# Determination of the biaxial strain in the (0001) plane required for a target mean nearest-neighbour distance in Ge2Sb2Te5 (P-3m1)

For Ge2Sb2Te5 (P-3m1), the biaxial strain in the (0001) plane required to bring the mean nearest-neighbour distance to 3.010 Å, within 0.002 Å, was established by a series of rev-vdW-DF2 calculations with VASP. No runs are possible at settings other than -1.5, -0.75, 0, +0.75 and +1.5 %.

The first calculation, performed at +1.5 %, yielded 3.019 Å. The value obtained so far was too high. Since stretching a crystal usually moves its atoms apart, the search moved to +0.75 %, which gave 3.010 Å. This result agrees with the target within the tolerance, so that no further runs were required.